This section describes a search for the biaxial strain in the (0001) plane that brings the in-plane stress of Pb2TeSe (R-3m) to 0.31 GPa, with a tolerance of 0.07 GPa. All runs use PBE in CP2K 2026.2. The available settings are limited to -1, -0.5, +0.5 and +1 %, and no runs are possible at other values.

Starting at +1 %, the first result is 0.64 GPa. The next setting is −0.5 %, since the value so far is too high and more stretching needs more tensile stress. The run with −0.5 % returns −0.33 GPa. From a linear estimate based on the last two results, the target is expected near +0.49 %. The closest setting that can be used is +0.5 %, where 0.32 GPa is obtained. The search therefore ends, the target of 0.31 GPa having been reached within the tolerance after three runs.